For HgPI2N (Amm2), we search for the pressure that yields a minimum direct gap of 1.04 eV within 0.02 eV, running LDA calculations in Quantum ESPRESSO. All calculations start from structures that rev-vdW-DF2 had already relaxed. We restrict the runs to 0, 1, 2, 3 and 4 GPa, and no intermediate settings are computed.

A first run at 0 GPa returns 1.11 eV.
With the first run at the edge of the range and its value too high, every remaining candidate lies on one side. The search turns to 2 GPa and obtains 0.90 eV.
From the last two runs, a linear estimate gives about 0.7 GPa. The nearest setting we can use is 1 GPa, which yields 1.03 eV.
With this result inside the tolerance, the search concludes.